## Which biaxial strain in the (11-20) plane gives Ag5HgSbO6 (P-31c) the volume per atom we want

The question is at which biaxial strain in the (11-20) plane the volume per atom of Ag5HgSbO6 (P-31c) reaches 14.867 Å³, within 0.020 Å³. I answer it with MACE-MPA-0 calculations in MACE. The available runs cover -3.6, -2.4, -1.2 and 0 %, with nothing in between.

The first result, at 0 %, is 15.192 Å³. The value so far is too high. Since stretching a crystal usually gives it more volume, I move to -1.2 %, which gives 15.075 Å³. A straight line through the last two runs reaches the target at about -3.3 %. The nearest setting available is -3.6 %, and it gives 14.874 Å³. That result is close enough to 14.867 Å³, and the search ends after three runs.

I put all the runs described so far into the following table, in the order I made them.

```
strain (%)  volume per atom (Å³)
0                         15.192
-1.2                      15.075
-3.6                      14.874
```